This section determines, by PBE calculations in GPAW, the pressure that brings the density of TaSiSnC (Pmm2) to 8.6 g/cm³ within 0.1 g/cm³. Runs can be performed at 0, 5, 10 and 20 GPa, and at no other setting.

The search begins at 10 GPa, where the value obtained is 8.9 g/cm³.

It is known that pressure raises the density. With the present value too high, the next run uses 5 GPa and gives 8.6 g/cm³. With this result the target of 8.6 g/cm³ is reached within the tolerance, and the search stops.